This search uses PET-MAD-S 1.6 in UPET to find out at which pressure the lattice parameter c of Mg3Zn2O5 (R-3m) comes to 36.3355 Å, within 0.0300 Å. The available settings are limited to 0, 2, 4 and 8 GPa.

First up is 0 GPa, giving 36.5987 Å. 2 GPa comes next, because the value is too high and pressure usually shortens the lattice parameters. This run gives 36.4580 Å.

Drawing a straight line through the last two results puts the target near 3.7 GPa. We run the nearest available setting, 4 GPa, and get 36.3238 Å. This result is within tolerance, and the search is done.